Adjusting the biaxial strain in the (0001) plane to obtain a target density for Ta2Nb2VN5 (P-6m2)

Calculations with PET-OMAD-S in UPET 0.3.1 were used to establish the biaxial strain in the (0001) plane at which Ta2Nb2VN5 (P-6m2) attained a density of 10.3 g/cm³, with a tolerance of 0.1 g/cm³. The grid of settings comprised -3, -1.5, 0, +1.5 and +3 % only.

The first run, at −1.5 %, gave 11.1 g/cm³. Because stretching a crystal usually lowers its density, and the result up to that point was too high, 0 % was chosen next. It gave 10.8 g/cm³. According to a linear estimate based on the last two runs, the target lay at about +2.5 %. The next run was therefore made at +3 %, giving 10.3 g/cm³. The result met the target of 10.3 g/cm³ within the tolerance, so no further runs were made.